Which of these 12 crystals of three elements has a band gap of 0.761 eV, within 0.100 eV? I calculated the band gap one candidate at a time with HSE03 in VASP. Before these calculations, the structures had been relaxed with PBE+D3(BJ).

Each candidate's mean atomic mass is already available. The list:

| candidate | structure | mean atomic mass (u) |
|---|---|---|
| MoSeS | P-3m1 | 69.0 |
| InSbS3 | C2/m | 66.6 |
| NbBiI8 | C2/m | 131.7 |
| CuAgBr2 | P-4m2 | 82.8 |
| In2TeSe | R3m | 109.1 |
| Ga2TeSe | R3m | 86.5 |
| YTaCl8 | P2 | 55.3 |
| HfPtSe4 | P2/m | 114.9 |
| GaInSe2 | R3m | 85.6 |
| LuYCl6 | C2 | 59.6 |
| W2SeS3 | Pmn2_1 | 90.5 |
| SnSeS | P2_1/m | 76.6 |

Past results on crystals of three elements point one way. A higher mean atomic mass usually comes with a smaller band gap, and that helps decide what to try. First candidate: MoSeS. Its band gap comes out at 0.926 eV. That's too high, so next is a crystal with a higher mean atomic mass: SnSeS, at 76.6 u. It gives 1.120 eV. With SnSeS, the result moved off target despite its mean atomic mass. The search goes on. To bring the value down, the search moves to a higher mean atomic mass. With 85.6 u, GaInSe2 is chosen, and it gives 0.823 eV. That matches the target of 0.761 eV, and the search is done after three runs.